Finding a chosen volume per atom among crystals of space group P1 that contain oxygen

Here the question is which of 13 crystals of space group P1 that contain oxygen gives a volume per atom of 20.21 Å³. A deviation of 0.20 Å³ is allowed. The volume per atom is calculated candidate by candidate, using PBE in VASP 6.6.1.

For each candidate, the mean atomic mass is known in advance. It is shown below.

```
candidate     mean atomic mass (u)
Na4MgCo2O6                    25.4
AlGa3O6                       33.2
ZnBe2SO3                      23.4
Al2O                          23.3
Ca2Al2O3                      26.0
CaO                           28.0
B5O                           11.7
Zr3SnO8                       43.4
ZrZn6In3N5O5                  48.9
BaZrO3                        55.3
Zn3In4O                       83.9
Mg8O7                         20.4
Hf3WO9                        66.4
```

The choice is guided by earlier results. In crystals of space group P1 that contain oxygen, the mean atomic mass and the volume per atom mostly rise together. A higher mean atomic mass points to a larger volume per atom. The first candidate is Mg8O7. Its volume per atom comes out at 10.35 Å³. The value falls short. So the search moves to a higher mean atomic mass. Next is Zn3In4O, with 83.9 u. It yields 20.11 Å³. The search ends here. This crystal is the one sought.